Which biaxial strain in the (10-10) plane gives GaSb (wurtzite) a density of 5.68 g/cm³, within 0.01 g/cm³, is determined here by calculations with r2SCAN in VASP 6.6.1. Runs could be performed at -3, -2, -1 and 0 % and at no other settings.

Starting at 0 %, the value obtained is 5.52 g/cm³. Here the value was too low, and stretching a crystal usually lowers its density. The next setting chosen on that basis was -1 %, giving 5.60 g/cm³. On a straight line through the two latest results, the target falls at about -2.0 %, and the run at -2 %, the nearest available setting, gives 5.68 g/cm³. The result falls within the tolerance, which concluded the search.